At which share of Sn replaced by Pb does SiGeSn (Cm) have a density of 5.59 g/cm³? A deviation of up to 0.08 g/cm³ is accepted. The search uses PBEsol calculations run in GPAW 26.7.0. Calculations can be performed at 0, 25, 50, 75 and 100 % and at no other setting.

The first setting is 0 %. It yields 4.79 g/cm³. The first run used a setting at one end of the range. Its result was too low. Only settings on one side now remain. The next run uses 50 %. It gives 5.59 g/cm³. This value is within the tolerance around the target of 5.59 g/cm³. The search is complete after two runs.